Task: find which of 12 crystals of space group I-42m has a volume per atom of 20.3 Å³, within 0.7 Å³. The volume per atom is calculated for one candidate at a time with r2SCAN in VASP. Known mean atomic mass for all candidates:

```
candidate   mean atomic mass (u)
Tl2CdGeTe4                 138.0
Be3CdO4                     25.4
InCd2CuS4                   66.4
HfBeAg2S4                   66.4
VAu3O4                      88.2
Mg2AlCuS4                   33.4
TiCdCu2Te4                  99.7
Zr3TiO8                     37.5
In4As3P                     89.4
Cu2ZnSnS4                   54.9
ZnCu2GeTe4                  96.9
Al3GaSe4                    58.3
```

In earlier results on crystals of space group I-42m, mean atomic masses and volumes per atom mostly rise together, a higher mean atomic mass going with a larger volume per atom. The search relies on this. Run 1: Be3CdO4, giving 8.8 Å³. Since the value is too low, the next candidate is InCd2CuS4, whose mean atomic mass is higher (66.4 u). Result: 23.3 Å³. From a straight line through the last two runs, the target lies near a mean atomic mass of 57.9 u. Al3GaSe4 (58.3 u) is nearest among the rest and gives 23.8 Å³. Al3GaSe4 runs against the heuristic: its result lies further from the target. Other factors than mean atomic mass matter, so the search continues. Since the value is too high, the next candidate is Zr3TiO8, whose mean atomic mass is lower (37.5 u). Result: 11.1 Å³. The linear estimate from the last two results is a mean atomic mass of about 52.6 u. The closest candidate left is Cu2ZnSnS4, at 54.9 u, which gives 19.8 Å³. This crystal is the match, found after five runs.